So, for In2SeS (single layer), we're looking for the biaxial strain in its plane where the mean nearest-neighbour distance comes out at 2.5903 Å, within 0.0020 Å. Each run is a PBEsol calculation in VASP 6.6.1. Our options for the calculation are -1.2, 0, +1.2 and +2.4 %. Any answer has to be one of these.

The first run, at 0 %, gives 2.5799 Å. We are too low at this point. The physics helps here: stretching a crystal usually moves its atoms apart. So we move to +2.4 %, and that gives 2.6028 Å.

If the change were linear, the target would be at about +1.1 %. Nearest to that is +1.2 %, and the run there gives 2.5912 Å. Close enough to 2.5903 Å, and the search ends after three runs.